**Which biaxial strain in the plane normal to [111] gives TaC (rock salt) the pressure we want?**

The task is to find the biaxial strain in the plane normal to [111] at which TaC (rock salt) has a pressure of -11.2 GPa, within 0.1 GPa. I use r2SCAN in the unnamed plane-wave code for the calculations. You can choose among -4.86, -1.86, -0.13, +1.73, +2.86, +2.94 and +4.61 %, since these are the settings at which runs can be done.

At -0.13 %, the first result is 0.6 GPa.
With the value too high, I look at what we know: stretching a crystal lowers the pressure in it. This points me to +2.86 %, and that run gives -11.2 GPa.
Close enough: the search finishes here, after two runs in total.